**The band gap of crystals of space group Cm: a screening**

The task: among 13 crystals of space group Cm, find a crystal with a band gap of 4.2 eV, within 0.2 eV. VASP with SCAN calculates one candidate after another. PBE provides the relaxed crystal structures that these calculations start from.

The following table shows the mean atomic mass, known in advance for every candidate.

```
candidate   mean atomic mass (u)
Al3Co2Ag                    51.1
Al3BN4                      18.5
HfSiN2O                     50.1
Y2Sc3GaN6                   38.9
Al5GaN6                     24.1
Al2GaIn3N6                  46.0
Al2GaBP4                    32.3
CdRh2Ge2Pb                 111.8
Mn2BiSbO6                   53.7
Ga2In3As5                   85.9
ScAlGaInO6                  35.2
Al3BSb4                     72.3
MnFePt                     102.0
```

Earlier results for crystals of space group Cm guide the search. In these crystals, the band gap is mostly smaller when the mean atomic mass is higher.

1. The search starts with Al3BSb4, whose band gap comes out as 0.0 eV.
2. The result lies below the target. We therefore turn to Al3BN4, whose mean atomic mass of 18.5 u is lower, and obtain 4.3 eV.

The crystal thus fulfils the condition, and the search ends after two runs.